## Adjusting biaxial strain in the (0001) plane to reach a target in-plane stress in LiC6 (P6/mmm)

At which biaxial strain in the (0001) plane does the in-plane stress of LiC6 (P6/mmm) reach 30.40 GPa, within 3.00 GPa? Calculations with PBEsol in VASP 6.6.1 answer the question. Calculations are available only at -3, -1.5, +1.5 and +3 %.

The calculation at −1.5 %, the first in the series, gives −17.70 GPa. So far the value is too low. It is known that more stretching needs more tensile stress, and this points to +3 % as the next setting. The calculation there gives 28.61 GPa. Since the value is now within the tolerance, no further runs are needed. The search took two runs in all.